For CuAuPd4Sn2 (Pmmm), the biaxial strain in the (001) plane is varied until the volume per atom comes to 15.51 Å³ within 0.02 Å³, with each run calculated by PBEsol in VASP. We can run the calculations at -4.5, -3, -1.5 and 0 %, and at no other settings.

The search begins at −4.5 %, which gives 15.35 Å³.

So far the result is too low. It is known that stretching a crystal usually gives it more volume. Following this, the search moves to −3 % and obtains 15.52 Å³. The search is complete after two runs, since the value meets the tolerance.